At which strain along [001] under uniaxial stress does the volume per atom of Mn2ZnNi4Ge (C2/m) come to 11.61 Å³, within 0.01 Å³? This is determined with PBEsol in VASP. Calculations are available only at -2.4, -1.2, 0, +1.2 and +2.4 %.

The first run, at 0 %, gives 11.54 Å³.

As stretching a crystal usually gives it more volume and the result so far is too low, the search moves to +2.4 %, giving 11.61 Å³.

The result matches the target of 11.61 Å³ within tolerance, and no further runs are needed.